Using rigid-ion Morse in LAMMPS 22 Jul 2025, we look for the biaxial strain in the (110) plane at which TiO2 (rutile) reaches a volume per atom of 10.65 Å³, allowing 0.03 Å³ either way. The available settings are -1.2, 0, +1.2 and +2.4 %, and no others can be run.

Our first run is at 0 %, with a result of 10.47 Å³. Given that stretching a crystal usually gives it more volume, and with the last value too low, the search moves on to +1.2 %. That run gives 10.65 Å³. This is close enough to the target of 10.65 Å³, which ends the search after two runs.